At which biaxial strain in the (0001) plane does the mean nearest-neighbour distance of Ga2AsN (P3m1) reach 2.130 Å, to within 0.001 Å? Calculations with MACE-MPA-0+D3(BJ) in MACE can answer that. Here the choice is restricted: a run can be set up at -2.4, -1.2, 0, +1.2 and +2.4 %, but nowhere else.

To begin with, a calculation at 0 % yields 2.126 Å. It is well established that stretching a crystal usually moves its atoms apart. Given that the current value is too low, +2.4 % is the natural next choice, and it yields 2.133 Å. The last two points, joined by a straight line, suggest about +1.4 %. Taking the nearest setting, +1.2 %, the result is 2.130 Å. With that, the target of 2.130 Å is met within the tolerance after three runs.